## On the number of layers required for a chosen minimum direct gap in SnS2 (P6_3mc)

The aim is to find the number of layers that brings the minimum direct gap of SnS2 (P6_3mc) to 1.647 eV with a tolerance of 0.020 eV. Calculations are carried out at the PBEsol+D3(BJ) level in PySCF. Prior to these calculations, all structures were relaxed using PBE+D3(BJ). No settings other than 1, 2, 3 and 4 layers were included in the calculations.

Starting at 4 layers, we obtain 1.503 eV.

The starting setting lay at the end of the available range and produced a value that was too low. Only settings on one side are thus admissible, and 2 layers, tested next, gives 1.654 eV.

The result agrees with 1.647 eV to within the tolerance, so the search ends here, after two runs in total.